For Sr2ZrRuO6 (I4/m), which biaxial strain in the (001) plane gives a density of 5.975 g/cm³ within 0.020 g/cm³? Calculations with r2SCAN in VASP 6.6.1 decide. Runs can be made only at -4.5, -3, -1.5 and 0 %.

First run, at 0 %: 5.901 g/cm³. The value is too low. Given that stretching a crystal usually lowers its density, the appropriate next setting is -3 %. The run with -3 % gives 6.145 g/cm³. By a straight line through the last two points, the target lies at about -0.9 %. Next run at -1.5 %, the nearest possible setting, gives 6.021 g/cm³. The target 5.975 g/cm³ falls between the results for -1.5 % and 0 %, which are adjacent settings. Both miss the tolerance. Closest: -1.5 %, at 6.021 g/cm³. A straight line between the two results crosses the target near -0.9 %.